This experiment determines, with PET-MAD-S 1.6 in UPET, the strain along [001] under uniaxial stress at which Ba2ZrSnO6 (P4/mmm) has a volume per atom within 0.020 Å³ of 14.378 Å³. The protocol allows calculations at -1.5, 0, +1.5 and +3 % and at no intermediate or further settings.

An initial run at 0 % returns 14.496 Å³. At this stage the result is too high, and stretching a crystal usually gives it more volume. Setting -1.5 % is therefore run next. It gives 14.369 Å³.

This is within the tolerance, and the search ends. By interpolation between the runs, the setting for exactly 14.378 Å³ is about -1.39 %.